Finding a target density of states near the Fermi level among crystals that contain tantalum

Among 8 crystals that contain tantalum, we look for a density of states near the Fermi level of 0.21 states/eV per atom. A deviation of up to 0.01 states/eV per atom is accepted. Candidates are calculated one by one with LDA, using GPAW. The crystal structures were relaxed beforehand with r2SCAN.

The mean atomic mass is already known for each candidate. The table lists it.

```
candidate          mean atomic mass (u)
TaNb3AsP3 (Cm)                     78.4
HfTa2Si6 (C222)                    78.8
Ta2VWN4 (P3m1)                     81.6
Hf2TaSi2 (P4/mbm)                 118.8
TaVN2 (Amm2)                       65.0
TiTa2WSi4 (Pmm2)                   88.2
ZrTa3Si2 (Fmm2)                   115.0
TiTa2C3 (Immm)                     74.3
```

Earlier results for crystals that contain tantalum show that a higher mean atomic mass mostly goes with a higher density of states near the Fermi level. This guides the choice.

First candidate: TaNb3AsP3. Result: 0.15 states/eV per atom. The result is below the target. Next: a crystal with a higher mean atomic mass, namely TiTa2WSi4 (88.2 u). Result: 0.45 states/eV per atom. From a straight line through the two most recent points, a mean atomic mass of about 80.4 u is expected to meet the target. Among those left, Ta2VWN4 (81.6 u) is nearest, and its result is 0.26 states/eV per atom. A straight line through the last two results reaches the target at a mean atomic mass near 79.9 u. The closest candidate still left is HfTa2Si6 (78.8 u), which gives 0.21 states/eV per atom. That matches the target. The search stops here.